**A crystal with a chosen shear modulus among crystals of space group P3m1 that contain sulfur**

There are 8 crystals of space group P3m1 that contain sulfur to choose from. We want one with a shear modulus of 21.8 GPa, give or take 0.6 GPa. We calculate one candidate at a time with rVV10 in the unnamed plane-wave code. We already have the volume per atom for each candidate from earlier calculations. Here they are.

```
candidate,volume per atom (Å³)
Ga3InS4,23.485
Al4TeSeS2,25.390
TaW3Se2S6,19.621
Ga4TeSeS2,25.410
W4Te5S3,23.211
In4TeSeS2,30.410
Hf2TeSe2S,26.290
PtSnSe2S2,22.756
```

Earlier results for crystals of space group P3m1 that contain sulfur show a trend. Those with a larger volume per atom mostly have a lower shear modulus. I used this to choose the next candidate. The first candidate is W4Te5S3. Its shear modulus comes out as 33.4 GPa. The value is too high, so the next crystal needs a larger volume per atom. We try Hf2TeSe2S (26.290 Å³) and get 21.3 GPa. The value is close enough to 21.8 GPa. This crystal is the answer.